The aim is to find the thickness of a film with (001) faces at which the mean nearest-neighbour distance of RhRu (C2/m) reaches 2.5884 Å, within 0.0030 Å. This is determined from r2SCAN calculations in VASP. No runs can be made at settings other than 4.1, 8.2, 12.3 and 16.5 Å.

A first run at 16.5 Å yields 2.6190 Å.
The first run used the setting at one end of the range. Its value was too high. Only settings on one side are left, so 12.3 Å is next. It gives 2.6124 Å.
Continuing in the same direction, the next run is at 8.2 Å and yields 2.5875 Å.
The result lies close enough to the target of 2.5884 Å, so no further run is needed.